Using UPET with PET-OMAD-S, I looked for the pressure at which the change in volume per atom of Ge7Pb (P3m1) came to -6.1 %, allowing a deviation of 0.2 %. I was limited to runs at 1, 2, 3 and 4 GPa, so no intermediate settings were tried.

My first run was at 1 GPa. It gave -1.8 %. The result from the first run, made at an end setting, was too high. Because no setting existed past that end, the search could only continue in one direction, and 2 GPa gave -3.4 %. A straight line through the last two runs reached the target at about 3.7 GPa. The nearest available setting was 4 GPa, which gave -6.2 %. The result was within the tolerance, which ended the search after three runs.